The volume per atom of Ga2PbO4 (Cc) as a function of biaxial strain in the (001) plane

At which biaxial strain in the (001) plane does the volume per atom of Ga2PbO4 (Cc) reach 15.800 Å³, within 0.030 Å³? We answer this with PBE calculations in VASP. The choice of settings is limited to -1.5, -0.75, 0, +0.75 and +1.5 %.

A first run at 0 % returns 15.864 Å³.

So far the result is too high. We know that stretching a crystal usually gives it more volume. This points to −0.75 % as the next setting, which gives 15.703 Å³. The target of 15.800 Å³ falls between the results for −0.75 % and 0 %. These are neighbouring settings, and no setting between them is available. Neither result is close enough. The nearest is 0 %, with 15.864 Å³, and a straight line between the two results reaches the target at roughly −0.30 %.